## CuPd (CsCl type): lattice parameter a against share of Cu replaced by Pt

Aim: find the share of Cu replaced by Pt at which CuPd (CsCl type) has a lattice parameter a of 3.0335 Å (tolerance 0.0010 Å). Method: CHGNet 0.3.0, run in the chgnet package. Calculations are limited to the settings 0, 3.12, 6.25 and 12.5 %.

Began at 3.12 % and got 3.0189 Å. Since the value is too low and one run cannot show the trend, a run at 12.5 % follows. It gives 3.0339 Å. Target reached: 12.5 % gives 3.0339 Å. Search finished after two runs.